We search 10 crystals that contain aluminium for one whose formation energy equals −0.29 eV/atom within 0.03 eV/atom. Each candidate in turn gets a calculation with MACE-MPA-0 in MACE 0.3.16. The following table collects the volume per atom of the candidates, as earlier calculations give it.

| candidate | volume per atom (Å³) |
|---|---|
| AlGaIn2AsN3 (Pm) | 15.93 |
| LaTiAl2O6 (Imm2) | 10.35 |
| AlP (WC type) | 16.41 |
| ScAl2InN4 (P2/m) | 10.36 |
| Al4B2O (Cm) | 14.69 |
| EuAlPtGe2 (Imm2) | 20.31 |
| BaZrAl4SiGe3 (Pm) | 21.70 |
| Al6Co2NiCuRh2 (Pmm2) | 12.60 |
| YAl4GaN6 (C2) | 9.80 |
| Al4In2As3N3 (Cm) | 17.80 |

Earlier results for crystals that contain aluminium guide the search. In these crystals, the formation energy is mostly higher when the volume per atom is larger.

We begin with ScAl2InN4 and obtain −0.96 eV/atom. Since the value is too low, we choose Al6Co2NiCuRh2, with a larger volume per atom of 12.60 Å³. The calculation gives −0.70 eV/atom. From a straight line through the last two results, the target corresponds to a volume per atom of about 16.13 Å³. Of the crystals left, AlGaIn2AsN3 (15.93 Å³) fits best and returns −0.29 eV/atom. That matches the target of −0.29 eV/atom, and the search stops after three runs.